## Tuning the mean nearest-neighbour distance of In2AsP (P3m1) by biaxial strain in the (0001) plane

The question addressed here is at which biaxial strain in the (0001) plane the mean nearest-neighbour distance of In2AsP (P3m1) equals 2.5880 Å to within 0.0020 Å. Calculations with PBEsol in VASP 6.6.1 are used to answer it. The available runs are restricted to the settings -1, 0, +1 and +2 %.

The initial run is made at 0 % and gives 2.5721 Å.

As the current value is too low and stretching a crystal usually moves its atoms apart, the search moves to +1 %. The result there is 2.5817 Å.

Drawing a straight line through the two most recent results gives about +1.7 % for the target. The run at +2 %, the nearest available setting, gives 2.5915 Å.

The results for +1 % and +2 % enclose the target of 2.5880 Å, but both miss it by more than the tolerance, and no other setting lies between them. The best available result is 2.5915 Å, for +2 %. A linear estimate puts the target at about +1.6 %.